# YTaO4 (P-4m2): adjusting pressure to reach a target lattice parameter c

The aim is to find the pressure at which YTaO4 (P-4m2) has a lattice parameter c of 5.296 Å, to within 0.003 Å. The runs use PBEsol in VASP. The settings available for the runs are 0, 1.5, 3 and 4.5 GPa, and no others.

The search opens with a run at 0 GPa, which gives 5.335 Å. Our value is too high, and pressure usually shortens the lattice parameters. The search therefore moves to 3 GPa, where we get 5.295 Å. That result is close enough to the target of 5.296 Å, and we stop after two runs.